### Finding the biaxial strain in the (001) plane that gives Sr3Ge2As4 (P2_1/c) the wanted strain normal to the plane

The question here is what biaxial strain in the (001) plane brings the strain normal to the plane of Sr3Ge2As4 (P2_1/c) to 1.7 %, to within 0.2 %. Calculations with PET-MAD-S 1.6 in UPET answer it. For this check, the available settings are -2, -1, +1 and +2 %, so the answer has to come from one of those.

First run at +1 %: −0.8 %. A crystal that is stretched in a plane usually gets thinner across it. Given that the value is too low, −1 % is the sensible next setting, and it gives 0.8 %. A linear estimate gives about −2.1 %. The closest available setting is −2 %, with 1.6 %. Close enough to the target of 1.7 %. Done after three runs.